PBE+U calculations in VASP, done one candidate at a time, are used to find which of 14 crystals that contain strontium has a band gap within 0.10 eV of 3.73 eV. The atomic positions and cell shapes had already been relaxed with PBEsol, not with the method used for these calculations.

The following table lists the candidates together with their known mean atomic mass.

| candidate | structure | mean atomic mass (u) |
|---|---|---|
| SrAl2SnO6 | P4/mmm | 36 |
| SrCaTiMnO6 | Pmmm | 33 |
| SrTi3O6 | P4/mmm | 33 |
| BaSrZr2O6 | Amm2 | 50 |
| BaSrTi2O6 | P4/mmm | 42 |
| SrTi2SnO6 | P4/mmm | 40 |
| Sr2ZrTiO6 | P4/mcc | 41 |
| SrTi2PbO6 | P4/mmm | 49 |
| Sr2HfTiO6 | P4/mmm | 50 |
| SrCaTi2O6 | I-42m | 32 |
| BaSrHf2O6 | Amm2 | 68 |
| BaSrHf2O6 | P4/mmm | 68 |
| SrTiO3 | I4/mcm | 37 |
| BaSrHfTiO6 | F-43m | 55 |

Among crystals that contain strontium, a higher mean atomic mass has mostly gone with a larger band gap in earlier results. This guides which candidate to try next.

Starting with SrTiO3, we obtain 2.54 eV.

This is too low, so we move to a crystal with a higher mean atomic mass: SrTi2PbO6, with 49 u. It gives 2.50 eV.

With SrTi2PbO6, the result moved the wrong way. The rule of thumb is only a rough guide, and the mean atomic mass is not all that matters. We carry on. Since the result is below the target, the next candidate should have a higher mean atomic mass. We choose BaSrHfTiO6 (55 u), which gives 2.91 eV.

The value is too low. BaSrHf2O6 (Amm2), whose mean atomic mass is higher at 68 u, comes next and gives 3.68 eV.

The result is within the tolerance, so this is the crystal we were looking for.